Search over pressure for a target density of GaInN2 (P4/mmm)

I wanted to find the pressure at which the density of GaInN2 (P4/mmm) reaches 8.32 g/cm³, within 0.03 g/cm³, using PBEsol calculations in Quantum ESPRESSO 7.5. The available settings are limited to 0, 5, 10 and 20 GPa, and I have no runs at any other value.

Starting point: 0 GPa, result 7.92 g/cm³.

So far the result is too low. It is known that pressure raises the density. On that basis I continued with 10 GPa, which gave 8.30 g/cm³. The result lies within the tolerance of the target, so no further runs are needed.